I looked for the thickness of a film with (010) faces at which the work function of Fe2Co (Fmmm) comes to 5.001 eV, within 0.002 eV, using PBEsol in VASP. Runs are possible only at 4, 6, 7.9 and 9.9 Å.

The first setting is 4 Å. The result is 4.901 eV. With the first run at the limit of the range giving a value that was too low, every remaining setting lies on one side of it. Next in line was 6 Å, which gave 4.981 eV.

The last step went the right way but not far enough, so the next run is at 7.9 Å, further on. It gives 4.995 eV. Since the last step helped but not enough, the next setting is 9.9 Å, which gives 5.000 eV. That is within the tolerance of the target, so the search ends here.